# Determination of the pressure at which Si4GeC3 (Pmm2) attains a prescribed lattice parameter b

The following question is considered: at which pressure is a lattice parameter b of 2.9571 Å obtained for Si4GeC3 (Pmm2), within 0.0040 Å? It is answered by calculations with LDA in SIESTA. The settings open to calculation are restricted to 0, 2, 4, 6 and 8 GPa.

A first calculation is made at 8 GPa, giving 2.9463 Å. Because the current result is too low and pressure usually shortens the lattice parameters, the search proceeds to 4 GPa. The value found there is 2.9786 Å. A linear estimate from the last two runs places the target at about 6.7 GPa. The run is therefore made at 6 GPa, the nearest available setting, and yields 2.9638 Å. Neither 6 GPa nor 8 GPa gives a result within the tolerance, even though these two neighbouring settings bracket the target of 2.9571 Å. The closer of the two is 6 GPa, with 2.9638 Å. By linear interpolation, the target would be met at about 6.8 GPa.